**Density of MgO (rock salt) as a function of biaxial strain in the (001) plane**

For MgO (rock salt), the density is to be brought to 3.689 g/cm³, within 0.010 g/cm³, by choice of biaxial strain in the (001) plane. Each run is a calculation with PBEsol in Quantum ESPRESSO. The set of settings for which results can be obtained is limited to -2.4, -1.2, 0, +1.2 and +2.4 %.

Starting at 0 % gives 3.571 g/cm³.

The value so far is too low. Since stretching a crystal usually lowers its density, the next run uses −2.4 %. It gives 3.690 g/cm³. The tolerance is met, so no further run is needed.